## Determination of the pressure yielding a specified lattice parameter a for Cu6RhIr (P-6m2)

Calculations with MACE-MPA-0 in MACE 0.3.16 were used to find the pressure at which Cu6RhIr (P-6m2) attains a lattice parameter a of 5.20 Å, within 0.01 Å. Results can be obtained at 0, 4, 8 and 12 GPa, and at no other settings.

At 0 GPa, the first calculation yielded 5.25 Å.
The result up to this point was too high. This, together with the fact that pressure usually shortens the lattice parameters, led to 4 GPa being calculated next, and 5.20 Å was obtained.
The target of 5.20 Å was thus met within the tolerance, and no further runs were made.